### Searching among crystals that contain nitrogen for a wanted band gap

Our goal is a band gap of 1.029 eV, within 0.080 eV, and the candidates are 11 crystals that contain nitrogen. Each is calculated separately with RPBE using VASP. It should be kept in mind that the geometries come from a prior relaxation with PBEsol.

For each candidate, the mean atomic mass is known in advance, as shown in the following table.

```
candidate,structure,mean atomic mass (u)
InN,wurtzite,64
Y6ScInN8,C2/m,50
Zr2HfN3,P-6m2,67
Ge2SnN4,P2_1/m,46
ScN,rock salt,29
Sc5GaN6,C2/m,32
ScAlN2,P3m1,25
TiMoN,I-4m2,53
TaNbN2,P321,75
SiGe4SnN8,Pm,39
NaTiCuN2,P-4m2,32
```

Among crystals that contain nitrogen, a higher mean atomic mass has mostly gone together with a smaller band gap in earlier results, and the search uses this to decide which candidate to try. We start with InN, for which the calculation gives 0.000 eV. That result is too low, so a crystal with a lower mean atomic mass comes next: Ge2SnN4, whose mean atomic mass is 46 u. It gives 1.249 eV. The linear estimate based on the two most recent results is a mean atomic mass of about 49 u. Y6ScInN8 comes closest among the remaining crystals, at 50 u, and gives 0.556 eV. The results gathered so far, read alongside the rule that steered the search, point to a mean atomic mass somewhere between 46 u and 50 u for the crystal we are looking for. None of the remaining candidates lies in that range, so the search stops here. Of all the crystals computed, Ge2SnN4 came nearest, at 1.249 eV.